Out of 9 crystals of three elements, we look for one with a density of states near the Fermi level of 0.46 states/eV per atom, within 0.01 states/eV per atom, and compute the density of states near the Fermi level one candidate at a time with WC in SIESTA 5.4.2. Before these calculations, we relax the crystal structures with a different method, PBE+D3(BJ). For each candidate, the mean atomic mass is already known. Here it is:

```
candidate,structure,mean atomic mass (u)
CoNiO4,R-3m,30.3
VPtS4,P2/m,62.4
VMoS4,P-6m2,45.9
NbSnS4,P3m1,56.6
VPtSe4,P2/m,93.7
ReMoS4,Pm,68.4
HfVS4,P-6m2,59.6
InB3N4,Pmm2,25.4
VWS4,P-6m2,60.5
```

If we look at earlier results for crystals of three elements, a higher mean atomic mass mostly comes with a higher density of states near the Fermi level. We choose the next candidate with that in mind.

Our first calculation, for VPtSe4, gives a density of states near the Fermi level of 0.53 states/eV per atom. Since we're above the target, we try VPtS4, with its lower mean atomic mass of 62.4 u. It gives 0.43 states/eV per atom. A straight line through the last two results aims at a mean atomic mass near 71.8 u. So we run ReMoS4, whose mean atomic mass of 68.4 u is the closest left, and get 0.46 states/eV per atom. That is the one we want, so we stop the search after three runs.